## Finding the biaxial strain in the (0001) plane that gives SiC (P3m1) a chosen minimum direct gap

Let's find the biaxial strain in the (0001) plane at which the minimum direct gap of SiC (P3m1) hits 3.23 eV, within 0.01 eV. We use VASP with G0W0@PBE for each run. We took the structures as relaxed with PBEsol and did not relax them again. The list of possible settings is short: -1.5, -0.75, 0, +0.75 and +1.5 %. Nothing outside that list can be run.

Starting at 0 %, we get 3.10 eV. That falls short of the target. Since one run can't show the direction, we also try +0.75 %, which gives 3.17 eV.

Putting a straight line through the last two results puts the target at roughly +1.39 %. The closest setting is +1.5 %, and there we get 3.23 eV. That falls within the tolerance, so we are done.

Every run mentioned so far appears in the table below, earliest first.

| strain (%) | minimum direct gap (eV) |
|---|---|
| 0 | 3.10 |
| 0.75 | 3.17 |
| 1.5 | 3.23 |